TiCrP (P-62m): tuning the mean nearest-neighbour distance through the pressure

The task is to find the pressure that brings the mean nearest-neighbour distance of TiCrP (P-62m) to 2.3604 Å, within 0.0040 Å. Each run is a calculation with PET-MAD-S 1.6 in UPET. The choice of setting is limited. A run can be made at 0, 5, 10, 15 and 20 GPa only.

At 5 GPa, the starting point, the value is 2.3793 Å.

So far the result is too high. It is known that pressure usually brings the atoms closer together. The search therefore moves to 10 GPa. The value there is 2.3602 Å.

This is within the tolerance. No further run is needed.

By interpolation, the setting for exactly 2.3604 Å is about 9.95 GPa.